Finding the pressure that gives CdPtH6 (R-3) a target volume per atom

For CdPtH6 (R-3), the pressure is sought at which the volume per atom comes to 8.370 Å³ (within 0.060 Å³). Calculations with PET-OMAD-S in UPET were used for this. The available settings are limited to 0, 1.5, 3 and 6 GPa.

A first calculation was made at 0 GPa, giving 9.041 Å³.

The value so far is too high. Since pressure lowers the volume per atom, the next run uses 3 GPa, which gives 8.352 Å³.

That lies within the tolerance, and no further runs were needed.

An interpolation between the calculated points places exactly 8.370 Å³ at roughly 2.92 GPa.